The pressure that gives K4CdAs2 (R-3m) a chosen volume per atom

The task is to find the pressure that brings the volume per atom of K4CdAs2 (R-3m) to 34.1 Å³, within 0.4 Å³. Each run uses PBEsol in GPAW. Only the settings 0, 2, 4 and 6 GPa are available for this search.

The initial setting is 0 GPa, and the result is 37.3 Å³. So far the result is too high, and pressure lowers the volume per atom. The next run therefore uses 2 GPa and yields 33.8 Å³. With this result inside the tolerance, the search concludes after two runs. An interpolation between the runs puts the exact value of 34.1 Å³ near 1.83 GPa.